Among 14 crystals of three elements, one with a transverse speed of sound of 1.5 km/s (within 0.1 km/s) is sought. Candidates are calculated one after the other with MACE-MPA-0 in MACE 0.3.16. From earlier calculations, mean nearest-neighbour distance is available for every candidate and is given in the table below.

<table>
<tr><th>candidate</th><th>structure</th><th>mean nearest-neighbour distance (Å)</th></tr>
<tr><td>Ni3SnBi</td><td>P-6m2</td><td>2.524</td></tr>
<tr><td>AlCoAg</td><td>P3m1</td><td>2.539</td></tr>
<tr><td>MgCdTe2</td><td>P-3m1</td><td>3.022</td></tr>
<tr><td>Ga4InN5</td><td>I-4</td><td>1.983</td></tr>
<tr><td>Mg3TeSe2</td><td>Cmc2_1</td><td>2.636</td></tr>
<tr><td>TaAlFe2</td><td>Heusler</td><td>2.561</td></tr>
<tr><td>AlCuTe2</td><td>Ama2</td><td>2.599</td></tr>
<tr><td>ZrMoS2</td><td>Pmm2</td><td>2.531</td></tr>
<tr><td>GaIn5N6</td><td>Pmm2</td><td>2.112</td></tr>
<tr><td>Lu4S3O3</td><td>Pm</td><td>2.293</td></tr>
<tr><td>MnRuP2</td><td>Pmn2_1</td><td>2.312</td></tr>
<tr><td>CsNa2Sb</td><td>Heusler</td><td>3.499</td></tr>
<tr><td>MnCo2Sb</td><td>Heusler</td><td>2.595</td></tr>
<tr><td>CoNiRu</td><td>P3m1</td><td>2.521</td></tr>
</table>

For crystals of three elements, earlier results show that a larger mean nearest-neighbour distance mostly goes with a lower transverse speed of sound. This was used to guide the choice. The first candidate is TaAlFe2, for which a transverse speed of sound of 3.5 km/s is obtained. As the result is above the target, CsNa2Sb was chosen next for its larger mean nearest-neighbour distance (3.499 Å). This gives 1.2 km/s. The value is too low. A candidate with a smaller mean nearest-neighbour distance, MgCdTe2 at 3.022 Å, was calculated next and yields 1.5 km/s. This is therefore the crystal that was being looked for, with the target of 1.5 km/s met within tolerance.